The pressure at which MnNi (CsCl type) reaches a chosen volume per atom

At which pressure does the volume per atom of MnNi (CsCl type) reach 11.86 Å³, within 0.05 Å³? Calculations with PBE in GPAW answer this. The available settings are 0, 4, 8 and 16 GPa, and no other values can be run.

We start at 0 GPa. The result is 12.44 Å³.

The value so far is too high. Since pressure lowers the volume per atom, the next setting to try is 8 GPa, which gives 11.87 Å³. That result is close enough to 11.86 Å³, and the search stops after two runs.